The objective is a mean nearest-neighbour distance of 2.173 Å for NbN (WC type), to within 0.003 Å, by adjusting the thickness of a film with (11-20) faces. Each run is a MACE-MPA-0 calculation in MACE 0.3.16. Only the following settings can be evaluated: 5.9, 8.9, 11.8 and 14.8 Å.

An initial run is made at 14.8 Å and gives 2.186 Å. The opening run was placed at the end of the range and returned a value above the target. This leaves candidate settings on one side only. The run at 8.9 Å follows and yields 2.154 Å. The target falls between the runs at 8.9 Å and 14.8 Å. The next run is therefore placed at 11.8 Å and gives 2.174 Å. This is within the tolerance of the target, and the search ends.

All runs discussed in the preceding text are summarized in the table below, in order of execution.

| thickness (Å) | mean nearest-neighbour distance (Å) |
|---|---|
| 14.8 | 2.186 |
| 8.9 | 2.154 |
| 11.8 | 2.174 |